Search among films that contain caesium for a specified ionisation energy

To find which of 10 films that contain caesium reaches an ionisation energy of 5.943 eV (within 0.060 eV), candidates were run one by one with LDA in GPAW. Below are the candidates with their mean nearest-neighbour distance, obtained in earlier calculations.

| candidate | crystal structure | film | mean nearest-neighbour distance (Å) |
|---|---|---|---|
| CsLiGeCl6(111) | – | 11 Å, Li at the surface | 2.43 |
| Cs2TeCl6(111) | Fm-3m | 17.4 Å | 2.74 |
| Cs2GeCl6(111) | Fm-3m | 17.1 Å | 2.56 |
| CsPbBr3(100) | I4/mcm | 11.9 Å | 3.00 |
| Cs2ZrF6(10-10) | P-3m1 | 5.4 Å | 2.19 |
| CsICl2(11-20) | R-3m | 6.0 Å | 2.76 |
| CsCl(110) | CsCl type | 14.0 Å | 3.41 |
| CsCuGeCl6(111) | – | 11 Å, Cu at the surface | 2.31 |
| Cs2SnCl6(111) | Fm-3m | 17.3 Å | 2.67 |
| CsAgGeCl6(111) | – | 11 Å, Ag at the surface | 2.43 |

Earlier results for films that contain caesium show that those with a larger mean nearest-neighbour distance mostly have a lower ionisation energy. This guides the choice of candidates.

First up is CsAgGeCl6(111), at 7.395 eV.

The value is above target. A larger mean nearest-neighbour distance should help, so CsPbBr3(100) (mean nearest-neighbour distance 3.00 Å) was run next and gives 5.909 eV.

Since this crystal fits, the search stops after two runs.